Among 12 phosphorus-doped crystals, I am looking for one with a gap between filled and empty levels of 1.716 eV, within 0.090 eV. I calculate the gap between filled and empty levels one candidate at a time with HSE06 in the unnamed code. The table below gives the distance to the site's neighbours of each candidate, as known from earlier calculations.

```json
[
  {"candidate": "Ga2O3", "crystal structure": "C2/m", "defect": "P-doped, cell of 40 atoms", "mean distance to neighbours (Å)": 2.156},
  {"candidate": "Ca2SnO4", "crystal structure": "Pbam", "defect": "P-doped, cell of 28 atoms", "mean distance to neighbours (Å)": 2.605},
  {"candidate": "Si6Ge3Sn", "crystal structure": "Imm2", "defect": "P-doped, cell of 30 atoms", "mean distance to neighbours (Å)": 2.360},
  {"candidate": "LiNbO3", "crystal structure": "R-3", "defect": "P-doped, cell of 40 atoms", "mean distance to neighbours (Å)": 2.598},
  {"candidate": "CaGe2O5", "crystal structure": "Pbam", "defect": "P-doped, cell of 32 atoms", "mean distance to neighbours (Å)": 2.224},
  {"candidate": "Sr3Al2O6", "crystal structure": "I4/mmm", "defect": "P-doped, cell of 44 atoms", "mean distance to neighbours (Å)": 2.240},
  {"candidate": "ZnCu2GeSe4", "crystal structure": "I-42m", "defect": "P-doped, cell of 32 atoms", "mean distance to neighbours (Å)": 2.292},
  {"candidate": "ZnGa2S4", "crystal structure": "P-42m", "defect": "P-doped, cell of 28 atoms", "mean distance to neighbours (Å)": 2.340},
  {"candidate": "CuBC4N4", "crystal structure": "P-43m", "defect": "P-doped, cell of 40 atoms", "mean distance to neighbours (Å)": 1.530},
  {"candidate": "Sc2Ge2O7", "crystal structure": "C2/m", "defect": "P-doped, cell of 33 atoms", "mean distance to neighbours (Å)": 2.147},
  {"candidate": "Al4In3As7", "crystal structure": "R3m", "defect": "P-doped, cell of 42 atoms", "mean distance to neighbours (Å)": 2.433},
  {"candidate": "HgS", "crystal structure": "zinc blende", "defect": "P-doped, cell of 32 atoms", "mean distance to neighbours (Å)": 2.447}
]
```

Earlier results for phosphorus-doped crystals show that those with a larger distance to the site's neighbours mostly have a smaller gap between filled and empty levels, and I used this to guide my choice. The first candidate is P-doped Al4In3As7, with a gap between filled and empty levels of 1.481 eV. Since the result is too low, I moved to P-doped ZnGa2S4, whose distance to the site's neighbours is smaller at 2.340 Å. The result is 1.779 eV. I therefore ended the search here, since this is the crystal I set out to find.